Using PBEsol in GPAW 26.7.0, we search for the biaxial strain in its plane at which the mean nearest-neighbour distance of PtSn2Se5S (single layer) equals 2.552 Å, give or take 0.002 Å. Calculations are available only at 0, +1.5, +3 and +4.5 %, so the answer has to be one of these settings.

At +3 %, the starting point, the result is 2.579 Å. +1.5 % is the next choice: the value is too high, and stretching a crystal usually moves its atoms apart. It yields 2.565 Å. The linear estimate from the last two runs is about +0.1 %. The nearest setting we can use is 0 %, giving 2.551 Å. We have thus reached 2.552 Å within the tolerance, and the search finishes here.